**Finding the biaxial strain in the (0001) plane at which In2CS (P3m1) has a given density**

We want the density of In2CS (P3m1) to be 5.225 g/cm³, within 0.010 g/cm³. The question is which biaxial strain in the (0001) plane gives this. Calculations with PBE in GPAW answer it. Calculations are available only at -1, 0, +1 and +2 %.

Start with 0 %. The calculation returns 5.299 g/cm³. We have a value that is too high. It is known that stretching a crystal usually lowers its density. This points to +2 % as the next setting. That run gives 5.141 g/cm³.

A straight line through the last two runs reaches the target at about +0.9 %. The nearest setting available is +1 %. It gives 5.219 g/cm³. The target of 5.225 g/cm³ is reached within the tolerance. The search ends after three runs.